**Determination of the pressure that gives Al2Au (antifluorite) a prescribed mean nearest-neighbour distance**

The aim is to establish the pressure for which the mean nearest-neighbour distance of Al2Au (antifluorite) lies within 0.0050 Å of 2.5622 Å. To this end, runs at several settings were made with MACE-MPA-0 in MACE 0.3.16. Only the settings 0, 5, 10 and 20 GPa are accessible to calculation.

Starting at 0 GPa, one obtains 2.6241 Å. The value obtained so far is too high. Since pressure usually brings the atoms closer together, the next run is made at 10 GPa, which gives 2.5599 Å. This result agrees with the target of 2.5622 Å within the tolerance, and the search ends after two runs. An interpolation between the runs places the exact value of 2.5622 Å at approximately 9.64 GPa.